**The pressure at which GeSn3O4 (C2/m) reaches the volume per atom I was after**

Using rev-vdW-DF2 in CP2K 2026.2, I looked for the pressure at which the volume per atom of GeSn3O4 (C2/m) equals 17.3 Å³ to within 0.1 Å³. Only the following settings could be computed: 0, 1.5, 3, 4.5 and 6 GPa.

My first run, at 0 GPa, gives 18.3 Å³. So far the value was too high. It is well established that pressure lowers the volume per atom, so the next setting to try was 3 GPa, and it gave 16.6 Å³.

The linear estimate from the last two runs is about 1.8 GPa. The nearest setting I can use is 1.5 GPa, which gives 17.3 Å³. Since this is within the tolerance, there was no need for another run.